Exercise: choosing among crystals that contain carbon by band gap

Find, among 10 crystals that contain carbon, one with a band gap of 0.896 eV within 0.200 eV. Each candidate is calculated in turn with LDA in GPAW 26.7.0. The structures had been relaxed beforehand with a different method, PBE.

The mean atomic mass of each candidate is already known:

```
candidate         mean atomic mass (u)
Hf2VCN2 (P3m1)                    74.7
MoC (WC type)                     54.0
SiC2N4 (Pn-3m)                    15.4
SiC (P3m1)                        20.0
Si4GeC5 (P3m1)                    24.5
ZnCO3 (R-3c)                      25.1
TaNb2C3 (P-3m1)                   67.1
Nb2WCN2 (Amm2)                    68.3
Si4SnC5 (P3m1)                    29.1
SiGeC4N8 (P-43m)                  18.6
```

Earlier results for crystals that contain carbon show that a higher mean atomic mass mostly goes with a smaller band gap. This guides the choice.

The first candidate is Si4GeC5, with a band gap of 1.749 eV. Since the value is too high, Si4SnC5 follows, its mean atomic mass being higher at 29.1 u. It yields 0.963 eV. Its value matches 0.896 eV within the tolerance, so this is the crystal looked for.